**Crystals of space group P-43m: search for a given estimated Vickers hardness**

To find which of 12 crystals of space group P-43m reaches an estimated Vickers hardness of 9.8 GPa within 0.2 GPa, we ran PBE calculations in VASP, one candidate at a time.

The bulk modulus of each candidate was already known from earlier calculations and is listed below.

| candidate | bulk modulus (GPa) |
|---|---|
| Ga4As3P | 64.73 |
| Ga4SbP3 | 65.46 |
| Ge3Sn5 | 42.77 |
| AlIn3N4 | 137.90 |
| Si3C5 | 238.12 |
| AlIn3P4 | 65.02 |
| In4SbP3 | 51.34 |
| Ga4Sb3As | 48.18 |
| Ga4SbAs3 | 55.06 |
| Al4SbP3 | 71.57 |
| Si3Sn5 | 48.61 |
| Al4AsP3 | 78.68 |

Among crystals of space group P-43m, a higher bulk modulus had mostly gone with a higher estimated Vickers hardness in earlier results, and we chose candidates accordingly. The search began with Al4SbP3. Its estimated Vickers hardness was 6.2 GPa. The value was below the target. We moved to a higher bulk modulus and took Al4AsP3 (78.68 GPa), which gave 6.8 GPa. The result fell short of the target, so we went to AlIn3N4, whose bulk modulus of 137.90 GPa is higher. It gave 9.8 GPa. So this was the crystal in question, found after three runs.